The question was at which pressure the lattice parameter c of Zr4GeO10 (I4/mmm) reaches 24.993 Å, within 0.020 Å. We answered it with PBEsol calculations in VASP. Calculations could be set up at 0, 4, 8, 12 and 16 GPa and at no other settings.

At 0 GPa, the first calculation gave 25.130 Å.

Because pressure usually shortens the lattice parameters and the last result was too high, the next setting followed directly: 4 GPa. Its run gave 25.003 Å.

That result met the target of 24.993 Å, and no further runs were made.